Among 12 crystals of three elements, we search for one with a minimum direct gap of 3.490 eV within 0.100 eV. Candidates are computed one by one using r2SCAN in the unnamed plane-wave code.

For every candidate, mean atomic mass is known in advance:

```
candidate         structure  mean atomic mass (u)
Al2Ga3N5               Imm2                 33.32
LaYO3                 P-6m2                 55.16
AlBiO3     cubic perovskite                 56.79
Al5InAs6               P3m1                 58.27
Al5InP6                C222                 36.30
GaAlN2               Pmn2_1                 31.18
NaLiTe2                P3m1                 71.28
Lu2Ti2O7              Fd-3m                 50.70
Cd2HgS3                Imm2                 86.93
Te3SeO12               P4/m                 40.86
ScCrO3                  R3c                 28.99
AlGaO3                   R3                 28.94
```

Guided by earlier results for crystals of three elements, in which a higher mean atomic mass mostly accompanies a smaller minimum direct gap, the search picks candidates accordingly. The first candidate, Cd2HgS3, gives a minimum direct gap of 0.908 eV. A lower mean atomic mass is needed, and Lu2Ti2O7 (50.70 u) is calculated next, returning 3.134 eV. Following a straight line through the last two results points to a mean atomic mass of roughly 44.91 u. The nearest candidate, Te3SeO12 with 40.86 u, gives 0.208 eV. With Te3SeO12, the rule of thumb based on mean atomic mass fails, and the result moves away from the target. The search continues. Since the value is too low, AlGaO3 is tried next, having a lower mean atomic mass of 28.94 u. It yields 4.944 eV. Next comes Al2Ga3N5, whose mean atomic mass of 33.32 u is closest to the linear estimate of 32.60 u. Its result is 2.963 eV. A straight line through the last two results puts the target at a mean atomic mass of about 32.15 u. Closest among those left is GaAlN2 (31.18 u), which gives 3.452 eV. This crystal is the one sought, and the search ends after six runs.